# Tuning of the mean nearest-neighbour distance of WS2 (single layer) by biaxial strain in its plane

For WS2 (single layer), the biaxial strain in its plane giving a mean nearest-neighbour distance of 2.4340 Å within 0.0007 Å is located with PBE calculations in VASP 6.6.1. Results can be obtained at -2, -1, 0, +1 and +2 % and at no intermediate or additional settings.

The calculation at -2 % yields 2.4179 Å. It is known that stretching a crystal usually moves its atoms apart. With the current value too low, -1 % was therefore chosen next, and 2.4221 Å was obtained. Linear estimation from the last two runs gives about +1.8 %. The run is made at +2 %, the closest available, with the result 2.4340 Å. Since the target is reached within the tolerance, the search is complete.